## Search for a target minimum direct gap among crystals that contain sulfur

To find which of 8 crystals that contain sulfur had a minimum direct gap of 3.49 eV (tolerance 0.07 eV), I calculated the minimum direct gap candidate by candidate using Quantum ESPRESSO 7.5 with LDA. All structures had been relaxed with HSE06+D3 first, and the calculations here were done on those. The mean atomic mass of each candidate was already known and is listed below.

| candidate | structure | mean atomic mass (u) |
|---|---|---|
| CS2 | Pbcn | 25 |
| Ga2SeS | Cm | 63 |
| Mo2SeS3 | Pm | 61 |
| SnS2 | P6_3mc | 61 |
| SO2 | Aea2 | 21 |
| La2Te2S | R-3m | 113 |
| ZrS3 | P2_1/m | 47 |
| MoS2 | R3m | 53 |

For crystals that contain sulfur, a higher mean atomic mass had mostly gone with a smaller minimum direct gap in earlier results. I chose candidates with that in mind.

The first candidate was La2Te2S, and its minimum direct gap came out as 1.19 eV. Too low, so I moved to a lower mean atomic mass and tried ZrS3, whose mean atomic mass is 47 u. The result was 1.04 eV. The step to ZrS3 led away from the target, against expectation, so the mean atomic mass did not tell the whole story. The search continued. Since the value was too low, I went for SO2, with a lower mean atomic mass of 21 u. It came out at 3.46 eV. That was within the tolerance of the target, so this crystal was the one I was looking for.